Finding the biaxial strain in the (010) plane that gives Na2H3CO4F (P2_1/m) a chosen density

At which biaxial strain in the (010) plane does the density of Na2H3CO4F (P2_1/m) reach 2.15 g/cm³, within 0.01 g/cm³? PBEsol calculations in Quantum ESPRESSO answer this. Runs are possible at -2, -1, 0, +1 and +2 %, and at no other setting.

The search begins at 0 %, which gives 2.21 g/cm³.

The current result is too high. We use the fact that stretching a crystal usually lowers its density and choose +2 % as the next setting. This run gives 2.15 g/cm³.

That is close enough to the target 2.15 g/cm³, and the search ends. It takes two runs in total.